The aim is to find the thickness of a film with (100) faces at which the minimum direct gap of MgZn4S5 (I-4) reaches 1.716 eV, within 0.010 eV. Calculations with PBE in VASP 6.6.1 are used to answer this. Before these calculations, the structures had been relaxed with PBEsol. Calculations are available only at the settings 4.3, 8.6, 12.8 and 17.1 Å.

A first calculation at 17.1 Å gives a value of 1.684 eV. The result of the first run, made at an end of the range, is too low. Only settings on one side are left, and 12.8 Å comes next, giving 1.717 eV. This meets the target of 1.716 eV within the tolerance, and the search concludes after two runs.